I searched for the biaxial strain in the (0001) plane at which the density of CuSbPCl (P3m1) comes to 5.14 g/cm³, with a tolerance of 0.01 g/cm³, running PBE+D3(BJ) in Quantum ESPRESSO 7.5. My runs are limited to -2.25, -1.5, -0.75 and 0 %, with nothing in between.

First I tried -0.75 %. That gives 5.17 g/cm³. At this point the value is too high. Since stretching a crystal usually lowers its density, I moved to 0 %, which gave 5.14 g/cm³. That falls inside the tolerance, and the search took two runs in total.